The aim was to identify which of 13 crystals of space group R3m had a band gap of 4.46 eV within 0.20 eV. Candidates were calculated one after the other with WC in ABINIT. Prior to these calculations, the structures were relaxed with PBEsol.

Each candidate is listed below together with its known mean atomic mass.

| candidate | mean atomic mass (u) |
|---|---|
| Al2SbAs | 63 |
| NaCNO | 16 |
| KCNO | 20 |
| AgCNO | 37 |
| ZnAlGaO4 | 32 |
| Li3Zr2Ir3B | 88 |
| MgZnO2 | 30 |
| Li3Hf2Ir3B | 107 |
| ZrTiPb2O6 | 65 |
| In2SbP | 96 |
| SiC | 20 |
| GaInSb2 | 107 |
| LiCNO | 12 |

Earlier results for crystals of space group R3m showed that those with a higher mean atomic mass mostly had a smaller band gap. This trend guided the choice of candidates.

First, 0.00 eV was obtained for Li3Hf2Ir3B. To raise the result, we selected KCNO, whose mean atomic mass of 20 u was lower, and obtained 4.62 eV. The target was met by KCNO, at 4.62 eV, after two runs.